Finding a chosen band gap among crystals that contain chlorine

Question: which of 15 crystals that contain chlorine has a band gap of 7.13 eV, within 0.30 eV? The band gap is calculated for one candidate at a time, with HSE06@PBE in GPAW. Geometries come from an earlier relaxation with PBE. Listed below is the mean atomic mass of every candidate, known in advance.

| candidate | mean atomic mass (u) |
|---|---|
| Li2AgCl3 (C2/m) | 38.0 |
| KClO4 (F-43m) | 23.1 |
| Cs2CdPbBr2Cl4 (P4/mmm) | 88.7 |
| Cs4RbBr2Cl3 (P4/mmm) | 88.3 |
| CsAu3PCl (P3m1) | 131.7 |
| LiInTl2Cl6 (P-3m1) | 74.3 |
| K2PtCl4 (P4/mmm) | 59.3 |
| CsClO4 (F-43m) | 38.7 |
| Sr2TeCl2 (Ibam) | 74.7 |
| K4NaAgCl6 (Cmmm) | 41.7 |
| K2Au2I3Cl3 (Fmm2) | 95.9 |
| NaLiCl2O8 (Amm2) | 19.1 |
| Cs2GePbCl6 (P4/mmm) | 75.8 |
| Cs2Pb2I3Cl3 (Pmm2) | 116.7 |
| InAgAsCl (I2_12_12_1) | 83.3 |

Earlier results for crystals that contain chlorine show that those with a higher mean atomic mass mostly have a smaller band gap. This guides the choice.

1. The first calculation, for Cs2CdPbBr2Cl4, gives 2.72 eV.
2. The result is below target. Next comes NaLiCl2O8, whose mean atomic mass is lower at 19.1 u, and it gives 7.49 eV.
3. Drawing a straight line through the two latest points gives a mean atomic mass of roughly 24.4 u. KClO4, with 23.1 u, is nearest and yields 7.00 eV.

That matches. Search done after three runs.